This entry looks for the thickness of a film with (11-20) faces at which MgZnCdO3 (P3m1) has a band gap of 1.110 eV, within 0.020 eV. The runs use PBE in VASP. The choice of setting is limited to 4.7, 6.3, 7.9 and 9.4 Å.

First run: 0.900 eV at 7.9 Å.

The result is too low. With only one point, the direction is unknown. A second run at 4.7 Å gives 1.100 eV. The result meets the target within the tolerance. No further runs are needed.